This search covers 8 crystals that contain gallium. The aim is a formation energy of −0.2055 eV/atom, with a tolerance of 0.0100 eV/atom, and the formation energy is computed with MACE-MPA-0 in MACE for one candidate at a time. We start from the volume per atom of each candidate, which earlier calculations provide:

<table>
<tr><th>candidate</th><th>volume per atom (Å³)</th></tr>
<tr><td>Ga2In6Te7S (Amm2)</td><td>32.0</td></tr>
<tr><td>Sc2Ga3InN6 (Cm)</td><td>11.5</td></tr>
<tr><td>LuGaO3 (cubic perovskite)</td><td>11.0</td></tr>
<tr><td>ScAlGaIn3N6 (Cm)</td><td>14.1</td></tr>
<tr><td>AlGaCu2Se2S2 (C2)</td><td>20.7</td></tr>
<tr><td>AlGa2InAs4 (Cm)</td><td>25.2</td></tr>
<tr><td>Al2Ga2PN3 (Pm)</td><td>13.1</td></tr>
<tr><td>Ga3InBiAs3 (Amm2)</td><td>27.5</td></tr>
</table>

Earlier results for crystals that contain gallium show that those with a larger volume per atom mostly have a higher formation energy. We use this to guide the choice of candidates. For the first candidate, Sc2Ga3InN6, the result is −0.6126 eV/atom. That is too low, so the next candidate should have a larger volume per atom. We chose ScAlGaIn3N6, whose volume per atom is 14.1 Å³, and it gives −0.5439 eV/atom. A linear estimate from the two most recent results gives a volume per atom of about 26.9 Å³. The nearest remaining crystal is Ga3InBiAs3, with 27.5 Å³, and it gives −0.2013 eV/atom. The result lies close enough to −0.2055 eV/atom, which makes this crystal the one we wanted. The search ended after three runs.